The target is a volume per atom of 11.030 Å³ for ZrTa7C8 (P2/m), with a tolerance of 0.010 Å³. We vary the pressure and calculate each setting with PET-OMAD-S in UPET 0.3.1. The choice is limited to 0, 2.5, 5 and 7.5 GPa. Runs at other settings are not possible.

A first run at 7.5 GPa yields 10.854 Å³. The result so far is too low, and pressure lowers the volume per atom. On that basis the search continues with 5 GPa, which returns 10.939 Å³. A straight line through the last two runs reaches the target at about 2.3 GPa. The nearest available setting is 2.5 GPa, which gives 11.027 Å³. This is within the tolerance, so the search ends here.